Finding a crystal with a wanted density of states near the Fermi level among crystals that contain fluorine

This search goes through 8 crystals that contain fluorine to find one with a density of states near the Fermi level of 0.48 states/eV per atom, within 0.02 states/eV per atom. The density of states near the Fermi level is calculated with r2SCAN in the unnamed code, one candidate at a time. Before these calculations, the crystal structures had been relaxed with PBE.

To guide the choice, the table below gives the known mean atomic mass for every candidate.

| candidate | mean atomic mass (u) |
|---|---|
| PdPtF6 (R-3) | 51.9 |
| CsLiCoF4 (P4/mmm) | 39.3 |
| Na2CrFeF6 (C2/m) | 26.8 |
| NiCuF4 (Cmmm) | 33.0 |
| Cu2AgF4 (Cmmm) | 44.4 |
| CsLiCuF4 (P4/mmm) | 39.9 |
| K2AgF4 (C2/m) | 37.4 |
| Cs2ZnMoF6 (Fm-3m) | 54.1 |

For crystals that contain fluorine, earlier results show a common pattern: when the mean atomic mass is higher, the density of states near the Fermi level is mostly higher as well. Let's use that to pick candidates.

First on the list is PdPtF6, which gives a density of states near the Fermi level of 1.06 states/eV per atom. The value lies above the target. A crystal with a lower mean atomic mass is therefore next: NiCuF4, whose mean atomic mass is 33.0 u. It gives 0.40 states/eV per atom. Next, we draw a straight line through the last two results. It meets the target near a mean atomic mass of 35.3 u, so we take K2AgF4, the closest remaining candidate at 37.4 u, and get 0.60 states/eV per atom. After three runs, it is time to take stock. The rule behind the search, together with the results we have, places the wanted mean atomic mass between 33.0 u and 37.4 u. No candidate that is still untried lies in that range. Of everything computed, NiCuF4 came nearest, at 0.40 states/eV per atom.